This search seeks the pressure at which the minimum direct gap of Al2O3 (R-3c) equals 9.731 eV within 0.020 eV, computed with GLLB-SC in GPAW. Structures were relaxed beforehand with PBEsol. Calculations are available only at 0, 2, 4 and 8 GPa.

At 0 GPa, the result is 9.610 eV. An end setting was tried first, and its result fell below the target. Settings on one side are left, so 2 GPa is run next, yielding 9.722 eV. This is within tolerance, and the search ends.